# Biaxial strain in the (001) plane as a control on the birefringence of Sr2MgWO6 (I4/m)

Using PBE in VASP 6.6.1, the biaxial strain in the (001) plane is varied until the birefringence of Sr2MgWO6 (I4/m) lies within 0.001 of 0.024. Only the settings -3, -2, -1 and 0 % were available for the runs.

A first run is made at -2 % and gives 0.021.

This is too low, and one run does not show which way to go, so a second run is made at -3 %. It gives 0.024. That result lies close enough to 0.024, so no further run is needed.